The question here is the pressure at which LaIr3Si2 (P6/mmm) attains a density of 13.01 g/cm³, within 0.03 g/cm³, and it is answered by calculations with PET-MAD-S 1.6 in UPET. Runs could be performed at 0, 2.5, 5 and 7.5 GPa and at no other settings.

Starting at 0 GPa, the value obtained is 12.67 g/cm³.

Here the value was too low, and pressure raises the density. The next setting chosen on that basis was 5 GPa, giving 13.01 g/cm³.

Since this is within the tolerance of the target value, the search was complete after two runs.